At which pressure does the median optical transition energy of SnS2 (P6_3mc) reach 5.699 eV, within 0.009 eV? Calculations with r2SCAN+D3(BJ) in VASP 6.6.1 answer this. Each run must use one of the following settings: 0, 2, 4, 6 and 8 GPa.

Starting at 0 GPa, the result is 5.868 eV.
The first run was made at an end of the range, and its value exceeds the target. This leaves settings on one side only, and 2 GPa, run next, gives 5.806 eV.
From a straight line through the last two results, the target lies near 5.5 GPa. At 6 GPa, the closest available setting, the result is 5.729 eV.
The linear estimate from the last two runs is about 7.6 GPa. The next run uses the nearest available setting, 8 GPa, and gives 5.694 eV.
The tolerance is met, which completes the search after four runs.